We determine, through calculations with MACE-MPA-0 in MACE, the biaxial strain in the (001) plane at which the mean nearest-neighbour distance of NiPt7Si5Ge3 (Pm) equals 2.4303 Å within 0.0004 Å. Because the runs could be performed only at -2.4, -1.2, 0, +1.2 and +2.4 %, the search for the wanted value is restricted to these settings.

At -1.2 %, the initial run gives 2.4251 Å. The value so far was too low. Because stretching a crystal usually moves its atoms apart, the next run used +1.2 %, which gave 2.4301 Å. The value is therefore acceptable, and the search concludes after two runs in total.